At what share of As replaced by P does the lattice parameter a of Al3Ga2InAs6 (Cm) reach 3.943 Å, within 0.008 Å? Calculations with PET-OMAD-S in UPET 0.3.1 answer this. The available settings are 0, 33.3, 50, 75 and 100 %. No others can be computed.

We start at 33.3 % and get 4.007 Å.

This is too high. With a single run the direction is unknown, so we test 50 % and get 3.980 Å.

By a linear estimate, the target lies at about 73 %. The closest available setting is 75 %, and it gives 3.943 Å.

This is within the tolerance. The search ends.